Screening crystals of space group Fmmm for a given value of effective hole mass

This section searches 8 crystals of space group Fmmm for one whose effective hole mass is 1.886 mₑ, within 0.060 mₑ. Each candidate is calculated in turn with PBE in GPAW.

The table below collects the band gap of the candidates, as found in earlier calculations.

```
candidate  band gap (eV)
CsSnPbCl5          3.121
NaAlAsI            1.131
CsGeI2Br           1.425
CsSnPbBr5          2.537
CsAlTeSe           2.158
CsSnPbI5           1.745
GaTlTeSe           0.439
TiSiO4             3.384
```

Among crystals of space group Fmmm, a larger band gap has mostly gone with a larger effective hole mass in earlier results, and the search uses this as a guide.

The first result is that of CsSnPbCl5: 2.025 mₑ. This is too high, so a crystal with a smaller band gap is next: CsSnPbBr5, whose band gap is 2.537 eV. It gives 1.831 mₑ. The crystal therefore meets the condition, and no further candidates need to be checked.